For PbI2 (single layer), the maximum zone-centre phonon frequency without LO shift depends on the biaxial strain in its plane. The aim is a maximum zone-centre phonon frequency without LO shift of 120.3 cm⁻¹, within 0.4 cm⁻¹. We calculate it with PBE+D3(BJ) in CP2K 2026.2. Runs are possible at -1, 0, +1 and +2 %, and at no other setting.

The search starts at +1 %, which gives 123.0 cm⁻¹.

So far the value is too high. To learn which way to go, we calculate at -1 % as well. This gives 128.6 cm⁻¹.

A straight line through the last two runs reaches the target at about +2.0 %. The nearest available setting is +2 %. It gives 120.2 cm⁻¹.

The target of 120.3 cm⁻¹ is thus met. The search required three runs.